What strain along [001] under uniaxial stress puts the volume per atom of Mg2SiO4 (spinel) at 9.36 Å³? Within 0.01 Å³ is good enough. We try settings one by one with PBEsol in VASP 6.6.1. The choices are -1, 0, +1 and +2 %. Those are the only settings we can run.

Let's begin at 0 %. We get 9.41 Å³. The last value was too high. We know stretching a crystal usually gives it more volume. That tells us the side to search. −1 % is next, and it gives 9.36 Å³. That is close enough to 9.36 Å³. The search is done after two runs.